The task: among 8 crystals with the rock-salt structure that contain selenium, find one with a bulk modulus of 130.0 GPa, within 3.0 GPa. Each candidate takes a PBEsol calculation in VASP, run one after another. Earlier calculations give the formation energy of each candidate:

| candidate | formation energy (eV/atom) |
|---|---|
| NiSe | -0.18 |
| PtSe | -0.04 |
| HgSe | -0.11 |
| MgSe | -1.27 |
| PdSe | -0.23 |
| YSe | -1.85 |
| CuSe | -0.09 |
| InSe | -0.44 |

Earlier results show a rule for crystals with the rock-salt structure that contain selenium: if the formation energy is higher, the bulk modulus is mostly higher too. The choice follows this rule. The calculation for InSe, the first candidate, gives 59.6 GPa. This lies below the target. A crystal with a higher formation energy comes next, namely PtSe (-0.04 eV/atom), and the result is 155.1 GPa. The last two results give a linear estimate of about -0.15 eV/atom for the formation energy. Of the remaining crystals, NiSe, at -0.18 eV/atom, is nearest, and it gives 132.6 GPa. The answer is NiSe, with 132.6 GPa.